We look for the pressure that brings the mean nearest-neighbour distance of ZrTeH2O6 (R-3) to 1.538 Å (tolerance 0.002 Å), calculating with r2SCAN in VASP. The choice is limited to 0, 4, 8 and 16 GPa. Settings in between can't be run.

We start at 0 GPa and get 1.561 Å.

The value so far is too high. Since pressure usually brings the atoms closer together, the next setting to try is 4 GPa. It gives 1.550 Å.

A straight line through the last two runs reaches the target at about 8.4 GPa. The nearest available setting is 8 GPa, which gives 1.539 Å.

That is within the tolerance, so the search stops here.